The minimum direct gap of crystals that contain hafnium and a search for a target value

The task is to find which of 14 crystals that contain hafnium comes to a minimum direct gap of 1.16 eV, allowing 0.20 eV. The candidates are calculated with r2SCAN in the unnamed plane-wave code, one at a time. From previous calculations, the mean nearest-neighbour distance is known for all of the candidates. These values are collected in the table.

| candidate | mean nearest-neighbour distance (Å) |
|---|---|
| HfSe2 (P4_2/nmc) | 2.6508 |
| Hf3GeO8 (Cmmm) | 2.1265 |
| HfSi3Ge2N8 (Cc) | 1.7692 |
| HfO2 (Pca2_1) | 2.0600 |
| Li2HfF6 (P-31m) | 2.0058 |
| Zr3HfO8 (R-3m) | 2.1960 |
| Hf3SnO8 (Cmmm) | 2.1861 |
| ZrHf3O8 (Cmmm) | 2.1903 |
| BaHfAl2O6 (R32) | 1.9934 |
| ZrHf3O8 (Amm2) | 2.0618 |
| HfO2 (P4_2/nmc) | 2.0592 |
| HfSiO4 (F-43m) | 1.6707 |
| Ca2Hf2S3O3 (Fmm2) | 2.2497 |
| HfS2 (P4_2/nmc) | 2.5160 |

Earlier results for crystals that contain hafnium show that those with a larger mean nearest-neighbour distance mostly have a lower value of the minimum direct gap. This was used to guide the choice of candidates. For the first candidate, BaHfAl2O6, the calculated minimum direct gap is 3.82 eV. The value is too high. The next choice is therefore Ca2Hf2S3O3, which has a larger mean nearest-neighbour distance of 2.2497 Å, and its result is 2.06 eV. The result lies above the target, so HfS2 is tried next, as its mean nearest-neighbour distance is larger (2.5160 Å). It gives 1.14 eV. With this value inside the tolerance, this crystal is the one that was looked for.